At which strain along [100] under uniaxial stress does the band gap of SiGeO4 (Cmmm) come to 5.408 eV? The answer is found by calculations with GLLB-SC in GPAW. A deviation of up to 0.008 eV is accepted. The structures used here come from a prior relaxation with r2SCAN. Only the settings 0, +1, +2 and +3 % are available for runs.

A first calculation is made at 0 %. It returns 5.514 eV. With +1 %, the second run gives 5.463 eV. It is chosen because the first run, made at the end of the range, gave a value that is too high. Only one side of the range was left to search. The linear estimate through the two latest points is +2.1 %. Rounded to an available setting, this is +2 %. The calculation there gives 5.423 eV. More change in the same direction is needed. The next run uses +3 %. It yields 5.383 eV. The results for the neighbouring settings +2 % and +3 % enclose the target of 5.408 eV. Both lie outside the tolerance. The workflow reports +2 % as the closest, with 5.423 eV. A straight line through the two results crosses the target at about +2.4 %.

The following table summarizes every run. Rows follow the order in which the runs were made.

```
strain (%)  band gap (eV)
0                   5.514
1                   5.463
2                   5.423
3                   5.383
```